Selecting from crystals with the rutile structure by band gap

Among 11 crystals with the rutile structure, we look for one with a band gap of 2.180 eV, within 0.100 eV. The band gap is calculated with r2SCAN using the unnamed code, for one candidate after another. Earlier calculations already give the mean nearest-neighbour distance of each candidate, as listed in the table below.

| candidate | mean nearest-neighbour distance (Å) |
|---|---|
| TiSe2 | 2.492 |
| GeO2 | 1.877 |
| TiS2 | 2.369 |
| TiO2 | 1.948 |
| SiSe2 | 2.379 |
| SiO2 | 1.760 |
| MgC2 | 1.550 |
| SiS2 | 2.222 |
| VS2 | 2.291 |
| SnO2 | 2.059 |
| IrSe2 | 2.460 |

In earlier results for crystals with the rutile structure, the mean nearest-neighbour distance and the band gap have mostly moved in opposite directions, so that a larger mean nearest-neighbour distance usually means a smaller band gap. We follow this pattern when choosing the next candidate. First we calculate SiO2 and obtain 6.512 eV. This is too high, so a crystal with a larger mean nearest-neighbour distance comes next: IrSe2, with 2.460 Å. It gives 0.000 eV. A straight line through the last two results puts the target at a mean nearest-neighbour distance of about 2.226 Å. Of the remaining candidates, SiS2 comes nearest, with 2.222 Å, and gives 0.316 eV. That is too low, so the next candidate should have a smaller mean nearest-neighbour distance: TiO2, at 1.948 Å. It gives 2.220 eV. This matches the target within the tolerance, so this crystal is the one we were looking for.